We calculate the formation energy of 12 crystals that contain germanium one by one with PBEsol in Quantum ESPRESSO 7.5 until one lands within 0.09 eV/atom of -1.86 eV/atom. The following table gives the volume per atom of the candidates, taken from earlier calculations.

```
candidate      structure  volume per atom (Å³)
ZrHfSiGeO8           I-4                  10.0
GeSn2S3            P-3m1                  22.0
BaPd2GeP            P4mm                  19.6
SiGeSn2O8           Imm2                  10.4
Li4Ti2SiGeO10      P-4m2                  10.3
NiRuGe2             P2_1                  13.2
SiGe2SnO8           Pmmm                   9.8
Si2GePbO8           P3m1                  20.8
Ge11Pb5             P3m1                  28.0
ZrGeO4              Pmma                  12.4
Ni3IrSi2Ge2           Pm                  13.1
GePbSeS              R3m                  23.6
```

Earlier results show a trend within crystals that contain germanium. A larger volume per atom mostly comes with a higher formation energy, which points to the next candidate.

The search begins with Ni3IrSi2Ge2. Its formation energy comes out at -0.49 eV/atom. To bring the value down, we pick a crystal with a smaller volume per atom, SiGe2SnO8 at 9.8 Å³. It gives -1.89 eV/atom. That result matches the target within the tolerance, and this crystal is the one the search looks for.